Among 8 crystals of three elements, one with a band gap of 3.5 eV ± 0.1 eV is to be found. WC calculations in ABINIT 10.8.3 are made for one candidate at a time. Prior to these calculations, the structures were relaxed with PBE. Already available for all candidates is the mean atomic mass, as listed below.

| candidate | structure | mean atomic mass (u) |
|---|---|---|
| NaCu4O4 | P-3m1 | 37.91 |
| ZrTiN2 | Pmmn | 41.78 |
| Hf2CN | P4/mmm | 95.75 |
| LiNbSe3 | R3c | 67.35 |
| LiNbS3 | R3c | 39.21 |
| SrTiO3 | Amm2 | 36.70 |
| Mg3ZnTe4 | P-43m | 81.09 |
| LiNbO3 | R3c | 29.57 |

Earlier results for crystals of three elements show that those with a higher mean atomic mass mostly have a smaller band gap. This was used to guide the choice of candidates.

First, Mg3ZnTe4 is tried, giving 1.7 eV.

Too low a value is found, so the search moves to a lower mean atomic mass. For ZrTiN2, with 41.78 u, 0.0 eV is obtained.

With ZrTiN2, the result moved away from the target instead of toward it. The mean atomic mass is evidently not all that counts, and further candidates are tried. Since the value is too low, a lower mean atomic mass is looked for. LiNbO3 (29.57 u) is chosen and gives 3.5 eV.

This crystal is therefore the one that was sought, and the search ends after three runs.